The aim is to find, among 10 films that contain arsenic, one whose electron affinity is 3.87 eV within 0.04 eV. Candidates are done one at a time, with PBEsol in Quantum ESPRESSO.

Earlier calculations provide the band gap of every candidate. The table shows them.

```
candidate         crystal structure                     film  band gap (eV)
Ga2In2As3P(010)                  Cm                    8.2 Å            1.1
AlInSbAs(11-20)                 R3m                    8.7 Å            0.9
Ga5SbAs4(11-20)                 R3m                    8.1 Å            0.8
Ga3AsP2(10-10)                    –  10 Å, As at the surface            0.9
Al2GaAs2P(11-20)               P3m1                    5.9 Å            0.3
Al2In3As5(100)                 Imm2                    8.4 Å            1.1
Ga3AsN2(100)                   Imm2                    5.1 Å            1.0
In3AsPN(11-20)                 P3m1                    4.0 Å            1.5
SrAs2O6(11-20)                P-31m                    4.9 Å            3.2
Cd2AsBr(11-20)                 P3m1                    6.2 Å            0.4
```

In films that contain arsenic, band gap and electron affinity mostly move in opposite directions, according to earlier results. So a larger band gap points to a smaller electron affinity. This guides the choice.

The search starts with Al2GaAs2P(11-20). The result is 5.10 eV. The value is too high. So the next pick is SrAs2O6(11-20), whose band gap is larger, at 3.2 eV. It gives 3.39 eV. That is too low. The next candidate has a smaller band gap. It is In3AsPN(11-20), at 1.5 eV, and it gives 3.84 eV. This crystal is the one sought. No further candidates need checking.